The target was a density of 4.62 g/cm³ for GaAlAs2 (R3m), within 0.01 g/cm³, reached by varying the pressure. The calculations used GFN1-xTB in tblite 0.8.0. Runs were possible only at 0, 0.5, 1, 1.5 and 2 GPa.

A first calculation at 0 GPa returned 4.48 g/cm³. The value so far was too low. Since pressure raises the density, the next run used 0.5 GPa, which gave 4.52 g/cm³. The result moved toward the target but fell short. A run further on, at 1 GPa, gave 4.55 g/cm³. A straight line through the two latest runs gave about 2.17 GPa for the target, so the next run was at 2 GPa, the closest available. It gave 4.62 g/cm³. That met the target of 4.62 g/cm³ within the tolerance, which closed the search.